Target band gap within a set of crystals that contain bismuth

Goal: find which of 12 crystals that contain bismuth has a band gap of 0.72 eV, within 0.10 eV. Candidates are calculated one at a time with r2SCAN in GPAW. Relaxation of the structures was done earlier, with r2SCAN+D3(BJ).

The mean atomic mass of each candidate is already known:

| candidate | structure | mean atomic mass (u) |
|---|---|---|
| LiBiSCl2 | Cmcm | 63.8 |
| BiSbTe2Se | P2/m | 133.0 |
| GaBiTeSe2 | P3m1 | 112.8 |
| Bi2IClO2 | Pmn2_1 | 102.1 |
| BiF5 | P6_3/mmc | 50.7 |
| Bi3Sb3Se4S2 | P3m1 | 114.4 |
| Bi2Se2ICl | Pmn2_1 | 123.0 |
| Bi2Se3 | R-3m | 131.0 |
| SiGeBi2Te6 | P31m | 128.4 |
| Bi2S2ICl | Pmn2_1 | 107.4 |
| Bi2Te3 | R-3m | 160.2 |
| BiI | C2/m | 167.9 |

Earlier results show that for crystals that contain bismuth the mean atomic mass and the band gap mostly move in opposite directions: a higher mean atomic mass, a smaller band gap. The choice follows this rule.

Run 1, Bi2IClO2: 2.41 eV. This is too high, so next is a crystal with a higher mean atomic mass: Bi2Te3, with 160.2 u. It gives 0.67 eV. That matches the target of 0.72 eV, so this crystal is the one sought. The search ends after two runs.